Finding the biaxial strain in the (0001) plane that gives LiInTe2 (R3m) a chosen volume per atom

Using GPAW with PBEsol, we search for the biaxial strain in the (0001) plane at which the volume per atom of LiInTe2 (R3m) equals 32.6 Å³ to within 0.1 Å³. Only the following settings can be computed: -1, 0, +1 and +2 %.

We start with 0 % and obtain 31.8 Å³.

We know that stretching a crystal usually gives it more volume. With the current value too low, this points to +2 % as the next setting, and the run there gives 32.6 Å³.

With this, the target of 32.6 Å³ is met within the tolerance, and we stop.